Which biaxial strain in the (111) plane gives NaF (rock salt) a band gap of 10.50 eV? We accept any result within 0.02 eV. To find out, we run G0W0@PBE calculations in VASP 6.6.1. Before these calculations, the structures were relaxed. The method used for that step was PBEsol. Keep in mind that only a few settings are available. They are -0.75, 0, +0.75 and +1.5 %.

We begin at 0 %. The first run gives 10.64 eV. We are too high. A single run cannot show the right direction. The second run, at -0.75 %, gives 10.69 eV. A linear estimate from the last two runs points to about +2.10 %. We cannot use that exact value. The closest setting is +1.5 %, and it gives 10.45 eV. A straight line through the two latest points crosses the target at roughly +1.03 %. So we go to +0.75 %, the nearest setting. This gives 10.54 eV. No setting hits the target this time. The neighbours +0.75 % and +1.5 % give results on either side of 10.50 eV. Neither is within the tolerance. The nearer one is +0.75 %, at 10.54 eV. If we join the two results with a straight line, it reaches the target at about +1.08 %.